Among 11 films with (110) faces we look for a crystal whose surface energy is 0.852 J/m² to within 0.020 J/m². Each candidate is calculated separately with Stillinger-Weber, using LAMMPS 22 Jul 2025. The table below gives the mean nearest-neighbour distance of every candidate, taken from earlier calculations.

| candidate | crystal structure | film | mean nearest-neighbour distance (Å) |
|---|---|---|---|
| CdTe(110) | zinc blende | 9.3 Å | 2.817 |
| HgS(110) | zinc blende | 6.2 Å | 2.537 |
| HgSe(110) | zinc blende | 6.6 Å | 2.634 |
| Cd3SeS2(110) | Cmc2_1 | 6.3 Å | 2.544 |
| CdS(110) | zinc blende | 8.2 Å | 2.527 |
| Zn2CdS3(110) | Cmc2_1 | 5.8 Å | 2.377 |
| ZnS(110) | zinc blende | 15.2 Å | 2.340 |
| ZnSe(110) | zinc blende | 12.0 Å | 2.455 |
| CdSe(110) | zinc blende | 11.0 Å | 2.620 |
| CdZnS2(110) | I-42d | 7.9 Å | 2.396 |
| ZnTe(110) | zinc blende | 6.4 Å | 2.642 |

For films with (110) faces, earlier results suggest that a larger mean nearest-neighbour distance usually comes with a lower surface energy, so the choice follows that trend.

The calculation for ZnTe(110), the first candidate, gives a surface energy of 0.720 J/m².

This is too low, so a crystal with a smaller mean nearest-neighbour distance is taken next: Cd3SeS2(110), with 2.544 Å. It gives 0.856 J/m².

This crystal is the one sought, and the search ends.